Finding the isotropic strain that gives PbTiO3 (P4mm) the wanted pressure

Here we search for the isotropic strain at which the pressure of PbTiO3 (P4mm) equals -6.9 GPa to within 2.0 GPa, using r2SCAN in the unnamed code. We can only run the calculation at -5.06, +2.31, +5.26 and +5.83 %.

We start at -5.06 %, which gives 25.5 GPa.

With the value too high at this point, the physics helps: compressing the lattice raises the pressure. Following that, the next setting is +2.31 %, which gave -5.9 GPa. This is close enough to the target of -6.9 GPa, and the search ends after two runs.